Targeting a prescribed maximum zone-centre phonon frequency without LO shift of MgSiO3 (R-3) via the strain along [0001] under uniaxial stress

Objective: the strain along [0001] under uniaxial stress at which MgSiO3 (R-3) has a maximum zone-centre phonon frequency without LO shift of 936 cm⁻¹, to within 2 cm⁻¹. Method: rigid-ion Morse as implemented in LAMMPS 22 Jul 2025. Calculations are available only at the following settings: -2, -1, 0, +1 and +2 %.

The search starts at 0 %, giving 919 cm⁻¹. Too low. To determine the trend, a second run is made at −1 %, yielding 927 cm⁻¹. Taking the last two results as linear gives about −2.1 % for the target. The nearest available setting is −2 %, with 936 cm⁻¹. This agrees with the target within the tolerance. The search ends after three runs.